The aim is to find, among 10 crystals of space group P3m1, one with a minimum optical phonon frequency of 58.18 cm⁻¹ within 3.00 cm⁻¹. Candidates are calculated one at a time with PET-MAD-S 1.6 in UPET 0.3.1.

From earlier calculations, the candidates have the following values of mean nearest-neighbour distance.

| candidate | mean nearest-neighbour distance (Å) |
|---|---|
| Cd2HgSeS2 | 2.58 |
| Ga4Sb2AsP | 2.49 |
| Ga2CS | 2.07 |
| TiWN | 2.09 |
| Ge4SnPb3 | 2.69 |
| Mg5Cd3S8 | 2.47 |
| Zn2TeS | 2.42 |
| MgHgS2 | 2.49 |
| Al3In3Sb5P | 2.67 |
| Al6AsP5 | 2.38 |

Earlier results for crystals of space group P3m1 show that those with a larger mean nearest-neighbour distance mostly have a lower minimum optical phonon frequency. This guides the choice of candidates.

First, TiWN is calculated, giving 106.50 cm⁻¹. This is too high, so a crystal with a larger mean nearest-neighbour distance is taken next: Al6AsP5, whose mean nearest-neighbour distance is 2.38 Å. It gives 57.78 cm⁻¹. This matches the target of 58.18 cm⁻¹ within the tolerance, so the search is complete.